Selecting crystals that contain magnesium by elastic constant C12

Which of 9 crystals that contain magnesium has an elastic constant C12 of 44.59 GPa, within 2.00 GPa? The elastic constant C12 is calculated with WC in SIESTA, one candidate at a time.

Earlier calculations give the mean nearest-neighbour distance of each candidate, listed below.

```
candidate          mean nearest-neighbour distance (Å)
MgSnAs2 (I-42d)                                   2.63
Mg2HgTe2Se (P3m1)                                 2.73
Mg3SO2 (P-3m1)                                    2.26
MgZr (CsCl type)                                  3.02
MgCu2 (P6/mmm)                                    2.53
LuMg2 (P6_3/mmc)                                  3.23
MgZrN2 (R-3m)                                     2.24
MgS3 (P-42_1m)                                    2.22
MgGeAs2 (I-42d)                                   2.51
```

Among crystals that contain magnesium, a larger mean nearest-neighbour distance has mostly gone with a lower elastic constant C12 in earlier results. The choice of the next candidate relies on this, within crystals that contain magnesium only.

The first candidate is MgGeAs2, with an elastic constant C12 of 41.28 GPa. The next candidate, MgZrN2, has a smaller mean nearest-neighbour distance of 2.24 Å and gives 94.14 GPa. Too high: the search moves to a larger mean nearest-neighbour distance, choosing Mg3SO2 (2.26 Å). The result is 72.32 GPa. No untried candidate has a mean nearest-neighbour distance between 2.26 Å and 2.51 Å, the interval indicated by the search rule and the results obtained. The search stopped after three runs. Closest value: 41.28 GPa, for MgGeAs2.